Among 12 films that contain oxygen, the workflow seeks one with an electron affinity within 0.20 eV of 1.90 eV, calculating the electron affinity with PBEsol in VASP for one candidate at a time. Before these calculations, each structure was relaxed with PBE. The table lists the band gap for each candidate, taken from earlier calculations.

```json
[
  {"candidate": "LaLuO3(11-20)", "crystal structure": "P3m1", "film": "3.8 Å", "band gap (eV)": 3.017},
  {"candidate": "AlBiO3(11-20)", "crystal structure": "R3c", "film": "8.1 Å", "band gap (eV)": 2.806},
  {"candidate": "HfSnO4(010)", "crystal structure": "Cmmm", "film": "13.8 Å", "band gap (eV)": 1.630},
  {"candidate": "Li2NbBiO6(11-20)", "crystal structure": "R-3", "film": "5.3 Å", "band gap (eV)": 1.000},
  {"candidate": "ZrO2(001)", "crystal structure": "P2_1/c", "film": "5.3 Å", "band gap (eV)": 3.886},
  {"candidate": "ScAlO3(11-20)", "crystal structure": "R3c", "film": "10.2 Å", "band gap (eV)": 3.855},
  {"candidate": "SnO2(010)", "crystal structure": "–", "film": "12 Å, O at the surface", "band gap (eV)": 0.867},
  {"candidate": "Bi2TeO2(101)", "crystal structure": "I4/mmm", "film": "7.7 Å", "band gap (eV)": 0.889},
  {"candidate": "HfTiO4(001)", "crystal structure": "P2/c", "film": "10.2 Å", "band gap (eV)": 2.758},
  {"candidate": "Al2O3(0001)", "crystal structure": "R-3c", "film": "6.6 Å", "band gap (eV)": 4.912},
  {"candidate": "ZnWO4(010)", "crystal structure": "P2/c", "film": "5.8 Å", "band gap (eV)": 3.274},
  {"candidate": "TiO2(001)", "crystal structure": "I4_1/amd", "film": "9.7 Å", "band gap (eV)": 1.423}
]
```

For films that contain oxygen, the electron affinity is mostly smaller where the band gap is larger, according to earlier results. The next candidate is chosen on this basis. First, ScAlO3(11-20) is calculated. Its electron affinity is 2.88 eV. This is too high, so the next candidate has a larger band gap: Al2O3(0001), with 4.912 eV. It gives 1.99 eV. This crystal is the one sought, and the search ends.